We determine the biaxial strain in the (001) plane for which the minimum optical phonon frequency of Al2Ru (Fddd) comes to 138.39 cm⁻¹, within 0.20 cm⁻¹, by a sequence of calculations with PBEsol in ABINIT 10.8.3. At settings other than -3, -2, -1 and 0 %, no runs could be done.

At 0 %, the first calculation yields 130.36 cm⁻¹. Since the search began at an end of the range and the result there is too low, only one side of the range is left to examine. The calculation at -2 % gives 138.51 cm⁻¹. The result therefore agrees with the target of 138.39 cm⁻¹ within the tolerance, and no further run is needed. A value of exactly 138.39 cm⁻¹ corresponds, by interpolation, to about -1.97 %.